Which of 14 crystals that contain tellurium has a shear modulus of 34.9 GPa, within 0.7 GPa? We calculate the shear modulus of one candidate at a time with PET-MAD-S 1.6+D3(BJ) in UPET.

Each candidate's volume per atom comes from earlier calculations and appears in the table below.

```json
[
  {"candidate": "ZnCd4Te3Se2", "structure": "R3m", "volume per atom (Å³)": 30.7},
  {"candidate": "MgTe", "structure": "wurtzite", "volume per atom (Å³)": 33.2},
  {"candidate": "ZnTe", "structure": "R3m", "volume per atom (Å³)": 28.0},
  {"candidate": "Cs2HgTe2", "structure": "Pbam", "volume per atom (Å³)": 47.5},
  {"candidate": "GaInTeSe", "structure": "P-6m2", "volume per atom (Å³)": 29.7},
  {"candidate": "Mg2HgTe2Se", "structure": "Imm2", "volume per atom (Å³)": 31.4},
  {"candidate": "Mo5Te2Se8", "structure": "Cm", "volume per atom (Å³)": 21.7},
  {"candidate": "As2Te3", "structure": "R-3m", "volume per atom (Å³)": 28.3},
  {"candidate": "Ga3In3Te2Se4", "structure": "Cm", "volume per atom (Å³)": 28.8},
  {"candidate": "Mg3Te2S", "structure": "I-4m2", "volume per atom (Å³)": 29.1},
  {"candidate": "Hg4Te3Se", "structure": "P-43m", "volume per atom (Å³)": 33.4},
  {"candidate": "Mo4Te2Se3S3", "structure": "Pm", "volume per atom (Å³)": 20.7},
  {"candidate": "Al8Te2Se3S3", "structure": "P3m1", "volume per atom (Å³)": 25.1},
  {"candidate": "Al2TeSe", "structure": "R3m", "volume per atom (Å³)": 27.9}
]
```

Among crystals that contain tellurium, a larger volume per atom mostly goes with a lower shear modulus, according to earlier results. The search uses this to pick its next candidate.

First up is Mg3Te2S, yielding 16.1 GPa. Too low. We turn to Mo4Te2Se3S3, whose volume per atom is smaller at 20.7 Å³, and obtain 34.7 GPa. This crystal fits the target, and the search finishes after two runs.